At what biaxial strain in the (001) plane does Zr2HfTiO8 (C222) attain a volume per atom of 13.669 Å³, to within 0.010 Å³? Calculations with PBEsol in VASP are used to answer this. Within this study, a crystal can be evaluated at 0, +1, +2 and +3 % only.

The initial setting is 0 %. This gives 13.379 Å³. The result up to this point is too low. Given that stretching a crystal usually gives it more volume, the setting +2 % is examined next. It gives 13.575 Å³. Drawing a straight line through the two most recent points, one expects the target at roughly +3.0 %. The run at +3 %, the nearest available setting, gives 13.667 Å³. This agrees with the target of 13.669 Å³ within the tolerance, and the search ends after three runs.